The task was to find a crystal with a bulk modulus of 172.10 GPa, within 6.00 GPa, among 9 crystals that contain niobium. Calculations used PET-MAD-S 1.6 in UPET 0.3.1, one crystal after another.

The table shows the formation energy of the candidates, as found in earlier calculations.

| candidate | formation energy (eV/atom) |
|---|---|
| NbSiGe2Sn2C2 (P3m1) | 0.499 |
| Nb3WC4 (Pm-3m) | -0.453 |
| Nb3V2CN4 (Amm2) | -1.139 |
| Ta2NbC3 (Immm) | -0.728 |
| Ti3Nb2Al3 (P6_3/mcm) | -0.296 |
| Ti2NbRu4W (Pmmm) | -0.433 |
| Ta2Nb4N3 (C2/m) | -1.057 |
| TiNbCN (Cm) | -1.258 |
| Hf2Nb2C3N (R3m) | -1.106 |

For crystals that contain niobium, earlier data linked formation energy and bulk modulus. A higher formation energy mostly came with a lower bulk modulus. That guided which candidate we tried.

The first candidate was Hf2Nb2C3N. Its bulk modulus came out as 249.11 GPa.

Too high. The next candidate needed a higher formation energy. Ti2NbRu4W had -0.433 eV/atom and gave 193.97 GPa.

Fitting a straight line to the last two results gave a formation energy of about -0.166 eV/atom. The next run was on Ti3Nb2Al3, with -0.296 eV/atom. The value was 116.47 GPa.

The target window for formation energy was set at -0.433 eV/atom to -0.296 eV/atom. It followed from the earlier results and the rule that guided the search. No candidate left untried had a formation energy inside it. The nearest value was Ti2NbRu4W's, 193.97 GPa. The search ended there.